At which pressure does the c-axis Drude plasma energy of Ag (P6_3/mmc) reach 9.31 eV, within 0.01 eV? We answer this with r2SCAN calculations in the unnamed plane-wave code. We can only run the calculation at 0, 2.5, 5 and 7.5 GPa. No other settings are available.

We begin with 0 GPa and obtain 9.23 eV. The first setting lies at the end of the range. Its value is too low. So the search continues on the one side that is left, with 5 GPa. This gives 9.37 eV. The linear estimate from the last two runs is about 2.9 GPa. The closest setting we can use is 2.5 GPa. There the result is 9.30 eV. The value matches 9.31 eV within the tolerance, and no further run is needed.

The following table collects the runs described above. The first run made is at the top.

| pressure (GPa) | c-axis Drude plasma energy (eV) |
|---|---|
| 0 | 9.23 |
| 5 | 9.37 |
| 2.5 | 9.30 |